# The volume per atom of PtRh (R-3m) and the biaxial strain in the (0001) plane needed to reach a given value

Our aim is to find the biaxial strain in the (0001) plane at which PtRh (R-3m) has a volume per atom of 14.647 Å³, within 0.030 Å³. To this end we carry out a series of r2SCAN calculations in the unnamed code. In answering this, we are restricted to the settings at which a run can be made, namely -1.6, -0.8, 0, +0.8 and +1.6 %.

At 0 %, the first calculation gives a value of 14.533 Å³. So far the result is too low. Physics tells us that stretching a crystal usually gives it more volume, and following that hint we move to +0.8 %, where the value comes out at 14.665 Å³. This meets the target of 14.647 Å³ within the tolerance, which brings the search to an end.